A crystal with the chosen Debye temperature among crystals that contain arsenic

This entry searches 10 crystals that contain arsenic for one with a Debye temperature of 429.2 K, allowing 9.0 K. I calculate candidates in turn with MACE-MPA-0, using MACE 0.3.16.

Earlier calculations provide the volume per atom for all candidates, listed here.

```
candidate	structure	volume per atom (Å³)
AlGa2AsP2	P3m1	21.7
Ta3AsP2	Cm	16.1
MnPtAs	P4_2/mmc	18.4
Al2AsP	R3m	21.9
In3AsP2	Imm2	27.6
Ga2AsP	R3m	22.2
In4SbAsP2	R3m	29.6
Y2Sc2AlInAs6	P2/m	22.4
GaIn4Sb3As2	R3m	32.3
La4As3N	Pm-3m	27.3
```

For crystals that contain arsenic, earlier results suggest that a larger volume per atom mostly goes with a lower Debye temperature, and the choice of candidates follows this.

Starting with In4SbAsP2, the Debye temperature is 217.8 K.

Since the value is too low, a smaller volume per atom is needed. MnPtAs has 18.4 Å³ and gives 204.0 K.

The result for MnPtAs moved away from the target, against the rule of thumb, so volume per atom is not all that matters. The search continues. Since the value is too low, a smaller volume per atom is needed. Ta3AsP2 has 16.1 Å³ and gives 429.6 K.

The search is complete after three runs, since this crystal is the one that was looked for.